The task is to determine the biaxial strain in the (001) plane that brings the strain normal to the plane of WMoO6 (Amm2) to -1.8 %, allowing a deviation of 0.2 %. Each run is a revPBE calculation in SIESTA 5.4.2. Consider only -2, -1, +1 and +2 %, since runs at any other setting are not possible here.

A first calculation at -2 % gives 2.4 %. The value so far is too high. Since a crystal that is stretched in a plane usually gets thinner across it, the next setting is -1 %. It gives 1.1 %. From the last two runs, a linear estimate gives +1.2 %. The run at the nearest setting, +1 %, yields -1.0 %. The line through the two most recent results meets the target at roughly +1.8 %. Rounded to an available setting, this is +2 %, giving -1.8 %. The tolerance is satisfied, and the search is complete.